The aim of this search is to find the thickness of a film with (010) faces at which the mean nearest-neighbour distance of TiW (Cmmm) reaches 2.7077 Å, within 0.0009 Å. Each setting is checked by a calculation with MACE-MPA-0 in MACE. The available settings are 4.5, 6.8, 9 and 11.3 Å, and runs at any other setting are not possible.

Starting at 9 Å, the workflow obtains 2.7098 Å.

As the result is too high and the direction of change is not yet known, the workflow tries 4.5 Å next and obtains 2.6622 Å.

The runs at 4.5 Å and 9 Å fall on either side of the target, so 6.8 Å is tried between them, giving 2.7075 Å.

This result lies within the tolerance around the target of 2.7077 Å, so the search stops here after three runs.

Taken together, the runs described in this section are summarised below in the order in which they were made.

```
thickness (Å)	mean nearest-neighbour distance (Å)
9	2.7098
4.5	2.6622
6.8	2.7075
```